Here we search 11 crystals of space group P3m1 that contain iodine for a band gap of 1.380 eV, allowing 0.090 eV. The calculations use rev-vdW-DF2 in Quantum ESPRESSO and treat one candidate at a time.

For reference, we list the mean nearest-neighbour distance of each candidate. These values come from earlier calculations.

```
candidate  mean nearest-neighbour distance (Å)
Ag2PbAsI                                  2.76
HgPb2I6                                   3.19
P4IN                                      2.31
Ca3SnI8                                   3.15
SnPb2I6                                   3.24
TiAsI                                     2.63
As4IN                                     2.51
CaPb2I6                                   3.21
Ag2PbBiI                                  2.95
ZnPb2I6                                   3.13
BaIBr                                     3.30
```

Among crystals of space group P3m1 that contain iodine, a larger mean nearest-neighbour distance has mostly gone together with a larger band gap in earlier results. This helps us decide which candidate to try next.

1. We begin with Ca3SnI8, which gives 2.077 eV.
2. That lies above the target, so we look for a smaller mean nearest-neighbour distance. The choice is Ag2PbBiI, whose mean nearest-neighbour distance is 2.95 Å, and the result is 0.153 eV.
3. The last two results give a linear estimate. The target should lie at a mean nearest-neighbour distance of about 3.08 Å. Among those left, ZnPb2I6 is closest at 3.13 Å. It yields 1.397 eV.

That matches the target of 1.380 eV, so this is the crystal we wanted, and the search is complete after three runs.